Goal: among 15 crystals that contain carbon, find one whose effective electron mass is 0.42 mₑ, allowing 0.02 mₑ either way. We run PBEsol in the unnamed plane-wave code for one candidate at a time. The table below lists the band gap for each candidate, as found in earlier calculations.

\begin{tabular}{lr}
\hline
candidate & band gap (eV) \\
\hline
GaInC3N6 (R3c) & 2.03 \\
Na3LiC2O6 (Cm) & 3.89 \\
CdCN2 (R-3m) & 2.28 \\
Lu2C2O7 (C2/m) & 4.03 \\
Si3CO8 (P3m1) & 5.10 \\
Na5LiC6 (Imm2) & 3.31 \\
Sn3CO8 (R3m) & 0.46 \\
ZnCO3 (R-3c) & 3.66 \\
Hf3CO8 (R3m) & 3.60 \\
Si8SnC3 (Cm) & 0.32 \\
CsCN (Amm2) & 3.99 \\
SiCO4 (P-6m2) & 5.70 \\
Si7PbC8 (Pm) & 0.85 \\
HfSi3C4 (P3m1) & 0.88 \\
BaMgC4 (Cmmm) & 1.60 \\
\hline
\end{tabular}

For crystals that contain carbon, earlier results suggest that the band gap and the effective electron mass tend to rise together: a larger band gap mostly means a larger effective electron mass. That guides which candidate to try.

First up is Lu2C2O7, with an effective electron mass of 0.92 mₑ. That is too high, so we pick a crystal with a smaller band gap next: Si8SnC3, whose band gap is 0.32 eV. It gives 0.29 mₑ. A linear estimate from the last two results points to a band gap of roughly 1.09 eV. The closest remaining candidate is HfSi3C4, at 0.88 eV, which gives 0.42 mₑ. The result falls inside the tolerance, so this crystal is the one we were after.